Minimum direct gap of ZrHf3S8 (C2/m) as a function of biaxial strain in the (100) plane

At which biaxial strain in the (100) plane does the minimum direct gap of ZrHf3S8 (C2/m) reach 0.730 eV, within 0.005 eV? We answer this with vdW-DF-C09 calculations in SIESTA. Before these calculations, each structure was relaxed with PBE+D3(BJ). Calculations are available only at -1.5, 0, +1.5 and +3 %.

A first calculation at +1.5 % yields 0.810 eV. The result lies above the target. To find the direction, we calculate at 0 % and obtain 0.773 eV.

A linear estimate from the last two runs points to about −1.7 %. We run the nearest setting, −1.5 %, and obtain 0.729 eV. The result lies within tolerance, so the search stops after three runs.